Our aim was to tune the biaxial strain in the (001) plane until the band gap of Rb2HgF4 (I4/mmm) came within 0.010 eV of 1.693 eV. All runs were done in GPAW 26.7.0 with PBE+D3(BJ). The runs were limited to -2.25, -1.5, -0.75 and 0 %, so no other settings were available to us.

The first run, at 0 %, gives 1.972 eV. The value from the first run, at the extreme setting, was too high. With only one direction left to go, we moved on to -0.75 %. This run gave 1.884 eV. The linear estimate from the last two runs is about -2.38 %. We used -2.25 %, the nearest available setting, which gives 1.697 eV. This is close enough to 1.693 eV, and we are done after three runs.